Screening crystals of space group P3 that contain nitrogen for a target formation energy

This entry searches 16 crystals of space group P3 that contain nitrogen for a formation energy of -0.738 eV/atom within 0.040 eV/atom, calculating one candidate at a time by r2SCAN in VASP. From earlier calculations, the candidates have the volumes per atom shown here.

| candidate | volume per atom (Å³) |
|---|---|
| YGaIn4N6 | 15.20 |
| Ta3V3C2N | 12.21 |
| Ta2MoN3 | 11.24 |
| Ta3Nb3C2N | 13.74 |
| Ta2WN3 | 11.26 |
| Hf3Ta3C2N | 14.62 |
| ScGaIn4N6 | 14.68 |
| Ta3Nb2VN6 | 11.09 |
| Sc3Al3GaIn4BN12 | 12.63 |
| GaIn4BN6 | 12.88 |
| Ba2SrSi6N2O12 | 13.45 |
| Ta2Nb3VN6 | 11.10 |
| Ta3Mo3C2N | 13.00 |
| Ta2NbN3 | 11.43 |
| Ta2RuN3 | 11.30 |
| Ta2VN3 | 10.79 |

In earlier results for crystals of space group P3 that contain nitrogen, crystals with a larger volume per atom mostly had a higher formation energy. I rely on this when picking the next candidate. A first calculation, for Ta2WN3, gives a formation energy of -0.963 eV/atom. Too low. I therefore pick Ta2NbN3, whose volume per atom is larger at 11.43 Å³, and obtain -1.378 eV/atom. With Ta2NbN3 the value moved the wrong way, which shows that volume per atom is not the only factor. I carry on. To bring the value up I take GaIn4BN6, whose volume per atom of 12.88 Å³ is larger. It yields -0.199 eV/atom. A linear estimate from the last two results places the target near a volume per atom of 12.22 Å³. The closest remaining candidate is Ta3V3C2N (12.21 Å³). It gives -0.743 eV/atom. This crystal meets the target of -0.738 eV/atom, so the search ends here.